### Finding a crystal with a chosen Debye temperature among crystals of space group Immm

This part records a search among 11 crystals of space group Immm for a Debye temperature of 184.36 K, within 10.00 K. Each candidate was calculated on its own with PET-MAD-S 1.6 in UPET. For reference, this table shows the volume per atom of each candidate from earlier calculations.

| candidate | volume per atom (Å³) |
|---|---|
| Na9Sb2P | 24.271 |
| Ta2NbC3 | 11.164 |
| Al2Sn | 19.739 |
| InAs | 22.988 |
| WMo3Si8 | 13.290 |
| ZrHf4C5 | 12.629 |
| Ba2SrS3 | 31.263 |
| Y3SeS2 | 22.042 |
| GaIn2S3 | 21.184 |
| Sn3Se2S | 26.529 |
| Cs3BrCl2 | 44.653 |

For crystals of space group Immm, the earlier data suggest a pattern: the volume per atom and the Debye temperature mostly move in opposite directions. So when I needed a lower Debye temperature, I looked at candidates with a larger volume per atom. First I calculated Al2Sn and got 195.43 K. The value lies above the target, so I went on to GaIn2S3, whose volume per atom is larger (21.184 Å³). It gave 272.30 K. Against the rule of thumb, GaIn2S3 took the value further from the target. The volume per atom evidently does not decide everything, but I continued the search. To bring the value down, I turned to a crystal with a larger volume per atom. That was Sn3Se2S, at 26.529 Å³, which gave 187.65 K. This crystal is the one I was looking for, so the search ends here.